The question taken up next concerns InSnBiTe4 (single layer): which strain along a shortest lattice vector under uniaxial stress gives it a mean nearest-neighbour distance of 2.9881 Å, to within 0.0030 Å? It is settled by calculations with AM05 in SIESTA. Calculations are available at 0, +1, +2 and +3 % and at no other settings.

Starting at +1 % gives a value of 3.0256 Å. With only one value, and that one above the target, the direction of the next step is not yet known. A run at +2 % is therefore added, giving 3.0012 Å. The linear estimate from the last two runs is about +2.5 %, and the nearest available setting, +3 %, yields 2.9874 Å. With this result inside the tolerance, the search stops here, having taken three runs.

All runs described above are collected in the following table, in the order in which they were carried out.

| strain (%) | mean nearest-neighbour distance (Å) |
|---|---|
| 1 | 3.0256 |
| 2 | 3.0012 |
| 3 | 2.9874 |